Matching a required density within a set of crystals that contain carbon

The aim is to find, among 9 crystals that contain carbon, one with a density of 4.50 g/cm³ to within 0.30 g/cm³. I compute the density for one candidate at a time using PBEsol in VASP.

I use the known mean atomic mass of the candidates, given below, to guide the search.

| candidate | mean atomic mass (u) |
|---|---|
| ZrHf3CN3 (Pmm2) | 85.1 |
| AlW6SiC4 (P-6m2) | 100.5 |
| Mn3ZnC (Pm-3m) | 48.4 |
| Ga5Tl3C6 (Pm) | 73.8 |
| CaGeCS (Pmm2) | 39.2 |
| TiNb5W2C4 (Pm) | 77.3 |
| Ta4GeSnC4 (Imm2) | 96.3 |
| Ta2V2CN (P3m1) | 81.6 |
| Sn3C (P3m1) | 92.0 |

For crystals that contain carbon, earlier results indicate that the density is mostly higher where the mean atomic mass is higher. This guides my choice.

A first calculation for TiNb5W2C4 yields 9.73 g/cm³.

The value lies above the target, so I select Mn3ZnC, with a lower mean atomic mass of 48.4 u. I find 7.38 g/cm³.

Since the value is too high, the next candidate should have a lower mean atomic mass. I take CaGeCS (39.2 u), which yields 3.36 g/cm³.

For a target of 4.50 g/cm³, the results so far narrow the expected mean atomic mass to the interval from 39.2 u to 48.4 u. None of the untried candidates lies within this interval, and the search therefore ends without a hit. The best result, obtained for CaGeCS, was 3.36 g/cm³.